Which of 11 crystals of three elements has a transverse speed of sound of 2.693 km/s, within 0.080 km/s? To answer this, the candidates are calculated one at a time with MACE-MPA-0 in MACE 0.3.16.

Below, the volume per atom of each candidate is given. All values stem from earlier calculations.

\begin{tabular}{lrr}
\hline
candidate & structure & volume per atom (Å³) \\
\hline
Cd2GeO4 & I-42d & 15.07 \\
TaVO4 & P2\_1/c & 11.54 \\
FeCo2S4 & spinel & 14.32 \\
Co2RhIr & R-3m & 12.98 \\
YSc4N5 & I4/m & 12.24 \\
Zn3HgSe4 & Cm & 25.42 \\
ZnNiSe2 & R-3m & 17.57 \\
MnZnSe2 & P-6m2 & 23.70 \\
Ac2ZnSn & Heusler & 32.57 \\
TaNbP2 & C2/m & 16.28 \\
MnMo2Si & Heusler & 13.40 \\
\hline
\end{tabular}

The choice is guided by earlier results. For crystals of three elements, those with a larger volume per atom mostly show a lower transverse speed of sound. The search starts with FeCo2S4. It gives 3.582 km/s. The result is too high. The next candidate is ZnNiSe2, with a larger volume per atom of 17.57 Å³. It gives 2.191 km/s. On a straight line through the last two points, the target lies at a volume per atom of about 16.40 Å³. TaNbP2, with 16.28 Å³, is nearest among those left. Its result is 2.731 km/s. So this crystal meets the target of 2.693 km/s. The search stops.